Which of 10 crystals that contain gallium has a minimum direct gap of 2.09 eV, within 0.08 eV? To find out, we calculate the minimum direct gap with PBEsol in VASP, one candidate at a time. Previous calculations provide a starting point: the formation energy of each candidate, shown here.

| candidate | formation energy (eV/atom) |
|---|---|
| Al4GaP5 (R3m) | −0.5388 |
| ScGaIn2N4 (Pm) | −0.5598 |
| Ga5AsP3N (Imm2) | −0.2923 |
| NbGaO4 (I-4m2) | −2.3752 |
| Sc3Al2GaN6 (P3m1) | −1.4192 |
| Zn2AlGa2InO8 (Pm) | −1.9408 |
| Sc2Ga3Sb5 (Imm2) | −0.1526 |
| GaN (NiAs type) | −0.0528 |
| SrHfGa2O6 (R32) | −2.4952 |
| AlGa2AsP2 (I-4m2) | −0.4224 |

Previous results give us a rule of thumb for crystals that contain gallium. When their formation energy is higher, their minimum direct gap is mostly smaller, and this guides the choice.

1. We start with Zn2AlGa2InO8, which comes out at 1.46 eV.
2. That falls short of the target, which points to a lower formation energy. The choice is SrHfGa2O6, with a formation energy of −2.4952 eV/atom, and it comes out at 3.39 eV.
3. The linear estimate from the last two results is a formation energy of about −2.1218 eV/atom. That makes NbGaO4, with −2.3752 eV/atom, the nearest remaining match, and it gives 2.08 eV.

With this result, the search is over: this is the crystal we wanted, found after three runs.